The question is which pressure brings the effective hole mass of TlPbI3 (cubic perovskite) to 0.09 mₑ, within 0.01 mₑ. It is answered by PBE calculations carried out with Quantum ESPRESSO. Runs are available at 0, 2, 4 and 6 GPa and at no intermediate or further settings.

Starting at 0 GPa, the calculated value is 0.14 mₑ. The first run used a setting at one end of the available range, and the result was too high. Only settings on one side are therefore left, and 4 GPa was run next. It gave 0.06 mₑ. From the last two runs, a linear estimate gives roughly 2.5 GPa. The next run is therefore at 2 GPa, the nearest possible setting, and gives 0.09 mₑ. This is sufficiently close to the target of 0.09 mₑ, so the search ends after three runs.